The biaxial strain in the (0001) plane is to be found at which Lu2YSc3O9 (P3m1) has a minimum direct gap of 3.729 eV, within 0.020 eV. Calculations are done with AM05 in SIESTA 5.4.2. Prior to these calculations, all structures had been relaxed with r2SCAN. No settings other than -3, -1.5, 0, +1.5 and +3 % are available for runs.

The first run is made at 0 %. Result: 3.779 eV. This lies above the target. For a second point, the run at -1.5 % gives 3.869 eV. The last two runs, joined by a straight line, point to about +0.8 %. At +1.5 %, the nearest available, 3.693 eV is obtained. The results of 0 % and +1.5 %, two neighbouring settings, lie on either side of 3.729 eV. Neither is within the tolerance, so no setting is found. The nearer result is that of +1.5 %, 3.693 eV. Interpolating linearly gives an estimate of about +0.9 %.

A summary of every run is given below, in the order of execution.

```
strain (%)  minimum direct gap (eV)
0                             3.779
-1.5                          3.869
1.5                           3.693
```